The task is to find which of 12 crystals that contain vanadium has a density of 5.0 g/cm³, within 0.2 g/cm³. Single-candidate runs with r2SCAN+rVV10 in the unnamed plane-wave code are used.

For all candidates the mean atomic mass is available in advance, as listed below.

| candidate | mean atomic mass (u) |
|---|---|
| V2AlN (P6_3/mmc) | 36 |
| VAsSe4 (P-6m2) | 74 |
| V2W2Te3S5 (Cm) | 84 |
| VNi4Mo (Pmmm) | 64 |
| RbVCrO6 (Imma) | 32 |
| VNi4Mo (Pmmn) | 64 |
| Nb2V2CN3 (P4mm) | 43 |
| VClO (Pmmn) | 34 |
| VSe2 (P6_3/mmc) | 70 |
| VSbC2 (R3m) | 49 |
| V2O5 (Pmmn) | 26 |
| TaVC2 (P4/mmm) | 64 |

Earlier results for crystals that contain vanadium show that those with a higher mean atomic mass mostly have a higher density. This guides the choice of candidates.

The search begins with V2W2Te3S5, for which the calculated density is 6.9 g/cm³. This is too high, so a crystal with a lower mean atomic mass is next: VSe2, with a mean atomic mass of 70 u. It gives 5.6 g/cm³. The result is too high. VNi4Mo (Pmmm), with a lower mean atomic mass of 64 u, follows and gives 9.2 g/cm³. With VNi4Mo (Pmmm), the result moved away from the target instead of toward it. The mean atomic mass alone does not decide, and the search is continued. Since the result exceeds the target, the search turns to RbVCrO6, whose mean atomic mass is lower, at 32 u. Its result is 4.1 g/cm³. From the last two results, a linear estimate places the target at a mean atomic mass of about 38 u. The candidate nearest to this is V2AlN, with a mean atomic mass of 36 u. It gives 5.2 g/cm³. This is within the tolerance of the target, so this crystal is the one sought.